Task: find the pressure at which the minimum optical phonon frequency of ScAl2 (cubic Laves) reaches 140.0 cm⁻¹, within 2.0 cm⁻¹. Each trial is a PET-OMAD-S calculation in UPET 0.3.1. Runs can only be set up at the following settings: 0, 2.5, 5 and 10 GPa.

Starting at 0 GPa, the result is 123.4 cm⁻¹. Since the starting setting was an extreme one and its result came out too low, the search can only move in one direction. Trying 2.5 GPa gives 140.9 cm⁻¹. That is close enough to 140.0 cm⁻¹ to lie within the tolerance, so the search stops after two runs.